Let us find the share of S replaced by Se at which HfSnS4 (P3m1) reaches a lattice parameter a of 6.3857 Å, to within 0.0100 Å. We try settings one at a time, calculating each with the unnamed code at the PBE+D3(BJ) level. For this exercise, a calculation can be done at 0, 37.5, 50, 87.5 and 100 %, but not in between or beyond these values.

We start at 100 %. The result is 6.5347 Å.

We began at one end of the range and got a value above the target. The search can only continue in one direction now. Trying 87.5 % gives 6.5071 Å.

A straight line through the last two runs reaches the target at about 33 %. The nearest available setting is 37.5 %, and it gives 6.3819 Å.

That is within the tolerance of the target, so no further runs are needed.